Among 12 crystals of space group I-42m, we looked for a formation energy of -0.6798 eV/atom to within 0.1000 eV/atom, calculating one candidate at a time with MACE-MPA-0 in MACE 0.3.16. From earlier calculations we had the following values of volume per atom for the candidates.

```
candidate      volume per atom (Å³)
GaCd2AgSe4                     28.0
Ba6SiGeO10                     17.9
NaLaTi2O6                      11.8
CaRu2PbO6                      12.3
SrLaTi2O6                      12.3
LiLaTi2O6                      11.6
In4SbAsP2                      29.5
Zn2AlCuTe4                     29.1
ScGaCu2S4                      20.3
La4MnFeRu2Si4                  21.1
SrLaZr2O6                      14.3
KLaTi2O6                       12.1
```

For crystals of space group I-42m, earlier results indicated that the formation energy is mostly higher where the volume per atom is larger. The choice was guided by this.

We started with CaRu2PbO6, which gave -1.4825 eV/atom.

The value was below the target. We moved to a larger volume per atom and took Ba6SiGeO10 (17.9 Å³), which gave -2.8046 eV/atom.

Against the rule of thumb, Ba6SiGeO10 took the result further from the target. The volume per atom alone did not decide it, and we continued. Since the result was too low, we chose Zn2AlCuTe4, with a larger volume per atom (29.1 Å³). Its result was -0.4301 eV/atom.

From a linear estimate through the last two results, the target lay near a volume per atom of 27.9 Å³. Of the candidates left, GaCd2AgSe4 came closest with 28.0 Å³. It gave -0.5538 eV/atom.

The value was above the target. We moved to a smaller volume per atom and took La4MnFeRu2Si4 (21.1 Å³), which gave -0.6647 eV/atom.

So this was the crystal in question, found after five runs.